Calculations with LDA in GPAW are made for one candidate after another, to find which of 8 crystals of two elements has a mean nearest-neighbour distance of 2.911 Å within 0.020 Å. For all candidates the mean atomic mass is known in advance, as listed here.

```json
[
  {"candidate": "InAg3 (Cu3Au type)", "mean atomic mass (u)": 109.61},
  {"candidate": "AgSe (C2/c)", "mean atomic mass (u)": 93.42},
  {"candidate": "Hg3Bi (Fm-3m)", "mean atomic mass (u)": 202.69},
  {"candidate": "TlSe (I4/mcm)", "mean atomic mass (u)": 141.68},
  {"candidate": "InN (rock salt)", "mean atomic mass (u)": 64.41},
  {"candidate": "LiCl (rock salt)", "mean atomic mass (u)": 21.20},
  {"candidate": "GeTe2 (P3_221)", "mean atomic mass (u)": 109.28},
  {"candidate": "YP (rock salt)", "mean atomic mass (u)": 59.94}
]
```

The choice is guided by earlier results for crystals of two elements: in these, a higher mean atomic mass mostly accompanies a larger mean nearest-neighbour distance. The calculation for AgSe, the first candidate, gives a mean nearest-neighbour distance of 2.519 Å. The result falls short of the target, so the search turns to a higher mean atomic mass. With TlSe, whose mean atomic mass is 141.68 u, the value is 2.834 Å. The value lies below the target. The next candidate has a higher mean atomic mass: Hg3Bi, at 202.69 u, which gives 3.151 Å. Status: no match. Wanted mean atomic mass: between 141.68 u and 202.69 u, as inferred from the results so far and the search rule. Untried candidates in that range: none. Closest result: TlSe, 2.834 Å.